Screening crystals of space group P3m1 by maximum zone-centre phonon frequency without LO shift

The task: find one of 15 crystals of space group P3m1 whose maximum zone-centre phonon frequency without LO shift is 635.0 cm⁻¹, within 20.0 cm⁻¹. We calculate candidates one by one with PET-MAD-S 1.6 in UPET. Earlier work gives us the mean nearest-neighbour distance for all candidates. The table collects them.

| candidate | mean nearest-neighbour distance (Å) |
|---|---|
| NaAgBr2 | 2.922 |
| Mo3Si5C8 | 1.913 |
| Ga5In3As4N4 | 2.204 |
| Zn3TeSe2 | 2.484 |
| MgCu3Se2S2 | 2.307 |
| AlGa2PN2 | 1.998 |
| In2SbP | 2.628 |
| Ga4Sb2AsP | 2.490 |
| YAl2InN4 | 1.965 |
| MgCdTe2 | 2.808 |
| Zn3Hg3Te4Se2 | 2.641 |
| Al2GaInN4 | 1.932 |
| Li6Mg5Al | 2.878 |
| Si2Sn3C3 | 2.171 |
| Ti2W3CN4 | 2.144 |

Earlier results for crystals of space group P3m1 show that those with a larger mean nearest-neighbour distance mostly have a lower maximum zone-centre phonon frequency without LO shift. We use this to guide the choice.

1. We start with Ti2W3CN4. The result is 665.7 cm⁻¹.
2. Too high. Ga5In3As4N4 has a larger mean nearest-neighbour distance, 2.204 Å. Its result is 634.8 cm⁻¹.

That matches the target of 635.0 cm⁻¹, and we stop here after two runs.